At which biaxial strain in the (0001) plane does the effective hole mass of W2Mo2Se5S3 (P3m1) reach 1.23 mₑ, within 0.03 mₑ? We answer this with calculations using PBE+D3(BJ) in GPAW 26.7.0. Runs are available at -3, -2, -1 and 0 % and at no other settings.

To begin, we try 0 %. The result is 0.96 mₑ. The value from the first run, made at the end of the range, is too low. The remaining settings all lie on one side, so −1 % comes next. It yields 1.08 mₑ. Drawing a straight line through the last two results, we expect the target near −2.2 %. We run at −2 %, the closest setting we can use, and get 1.24 mₑ. That is within the tolerance, and no further runs are needed.

Below is the full list of runs from the steps above, kept in the order in which they were made.

| strain (%) | hole mass (mₑ) |
|---|---|
| 0 | 0.96 |
| −1 | 1.08 |
| −2 | 1.24 |